We look for a crystal with a bulk modulus of 136.8 GPa, allowing 1.0 GPa, among 8 crystals with the rock-salt structure that contain selenium. One candidate at a time is calculated with SevenNet-l3i5 in SevenNet.

The following table collects the mean nearest-neighbour distance of the candidates from earlier calculations.

```
candidate  mean nearest-neighbour distance (Å)
LaSe                                      3.05
InSe                                      2.97
YSe                                       2.89
SnSe                                      3.03
ZnSe                                      2.69
PbSe                                      3.11
PtSe                                      2.65
CdSe                                      2.87
```

Within crystals with the rock-salt structure that contain selenium, the bulk modulus has mostly been lower where the mean nearest-neighbour distance is larger, according to earlier results. This rule, limited to crystals with the rock-salt structure that contain selenium, steers the choice of candidates.

1. We begin with SnSe. Its bulk modulus comes out as 48.0 GPa.
2. Because this is too low, we try ZnSe, which has a smaller mean nearest-neighbour distance (2.69 Å), and obtain 70.2 GPa.
3. The value is too low. A smaller mean nearest-neighbour distance should help, so PtSe (2.65 Å) is next. Its result is 137.2 GPa.

This crystal is the one that was looked for, so the search ends here.